Question: which of 13 crystals of space group R-3m has a maximum zone-centre phonon frequency without LO shift of 287.06 cm⁻¹, within 10.00 cm⁻¹? The maximum zone-centre phonon frequency without LO shift is calculated for one candidate at a time, with PET-OMat-S in UPET 0.3.1.

Known mean atomic masses of the candidates:

| candidate | mean atomic mass (u) |
|---|---|
| Li4Cr3NiO8 | 23.15 |
| AlCoAg2 | 75.41 |
| HfTiGe2 | 92.90 |
| Ni3Cu3Si2 | 52.86 |
| K4PbP2 | 60.79 |
| Cu2SO | 43.79 |
| Cu6Au | 82.61 |
| MnAl2Pt4Ir | 135.18 |
| Zr2Hf2CN3 | 74.18 |
| LiTaN2 | 53.98 |
| LuMnIn2Ni4 | 86.79 |
| AgAu4 | 179.15 |
| NiCu2Ag | 73.41 |

For crystals of space group R-3m, earlier results link a higher mean atomic mass with a lower maximum zone-centre phonon frequency without LO shift in most cases. Candidates are picked with this in mind.

1. The first calculation, for HfTiGe2, gives 271.19 cm⁻¹.
2. To bring the value up, LuMnIn2Ni4 is chosen (mean atomic mass 86.79 u, lower). Result: 216.34 cm⁻¹.
3. For LuMnIn2Ni4 the value went the wrong way. The mean atomic mass alone does not decide the outcome. To bring the value up, NiCu2Ag is chosen (mean atomic mass 73.41 u, lower). Result: 263.87 cm⁻¹.
4. Linear estimate: target at a mean atomic mass near 66.88 u. Of the remaining candidates, K4PbP2 at 60.79 u comes closest. Result: 229.64 cm⁻¹.
5. The rule of thumb fails for K4PbP2: its result lies further off. The mean atomic mass is only a rough guide. To bring the value up, Cu2SO is chosen (mean atomic mass 43.79 u, lower). Result: 311.77 cm⁻¹.
6. A straight line through the last two results puts the target at a mean atomic mass of about 48.90 u. Nearest among those left is Ni3Cu3Si2 (52.86 u), which gives 290.62 cm⁻¹.

It meets the target of 287.06 cm⁻¹. This is the crystal sought.